**Worked exercise: searching films that contain indium for a given surface energy**

Problem: which of 14 films that contain indium has a surface energy of 0.43 J/m², within 0.04 J/m²? We calculate the surface energy one candidate at a time, with r2SCAN in VASP. We already know the mean nearest-neighbour distance for every candidate from earlier calculations. They are collected in the following table.

```
candidate,crystal structure,film,mean nearest-neighbour distance (Å)
Na3In2CoO6(010),C2/m,4.7 Å,2.07
Sc2AlIn2N5(100),C2/m,13.7 Å,2.14
AlGa2InP4(010),Cm,5.9 Å,2.35
GaIn2Sb2As(11-20),P3m1,4.4 Å,2.61
In5Sb3As2(11-20),R3m,9.0 Å,2.73
In5Sb3P2(100),Imm2,6.6 Å,2.64
GaInAs2(11-20),P3m1,8.3 Å,2.48
Al2InAs3(11-20),P3m1,8.2 Å,2.46
GaInTe2(11-20),R-3m,8.5 Å,2.80
In3AsP2(11-20),P3m1,4.2 Å,2.51
Ga3In2As4P(11-20),R3m,4.1 Å,2.41
LaInO(100),P4/nmm,4.0 Å,2.47
ScInO3(11-20),P3m1,6.7 Å,2.05
InAs(10-10),wurtzite,7.4 Å,2.60
```

Earlier results for films that contain indium show a trend. Those with a larger mean nearest-neighbour distance mostly have a lower surface energy. We use this to guide the choice.

We start with InAs(10-10). The calculation gives 0.48 J/m².

We are above the target. We therefore move to a larger mean nearest-neighbour distance. The candidate GaIn2Sb2As(11-20) has 2.61 Å and gives 0.40 J/m².

The tolerance is met. We have found the crystal after two runs.